Picking one of the crystals that contain germanium by its maximum atomic spin moment

Our goal is a crystal with a maximum atomic spin moment of 4.12 μB, within 0.10 μB, among 11 crystals that contain germanium. With PBE+U in VASP, we calculate one candidate at a time until we find one.

From earlier calculations we know the volume per atom of each candidate, and these values are collected in the table that follows.

| candidate | volume per atom (Å³) |
|---|---|
| NaFeGeO4 (P2_13) | 16.9 |
| NaMnGeO4 (Cmcm) | 12.0 |
| Gd2Ti6Fe8Ge3 (R-3m) | 15.2 |
| Ba2Ca2GdGe9 (R3m) | 24.3 |
| NaMnGe3O8 (P-1) | 14.5 |
| Ba2MnGe2O7 (P-42_1m) | 17.2 |
| CsGdGeS4 (P2_12_12_1) | 29.2 |
| Cs2Fe4GeO9 (C2) | 21.0 |
| Gd4Ir9Ge5 (R-3m) | 17.8 |
| LiNiGeO4 (Cmcm) | 10.5 |
| EuGa2Fe6Ge4 (P6/mmm) | 14.3 |

Among crystals that contain germanium, earlier results show that the maximum atomic spin moment is mostly larger when the volume per atom is larger, which gives us a sensible order in which to test the candidates. We begin the search with CsGdGeS4, obtaining a maximum atomic spin moment of 6.87 μB. Too high. A crystal with a smaller volume per atom should bring us closer, so we try Cs2Fe4GeO9 with 21.0 Å³, which gives 4.15 μB. This crystal is therefore the one we were looking for, and the search ends here.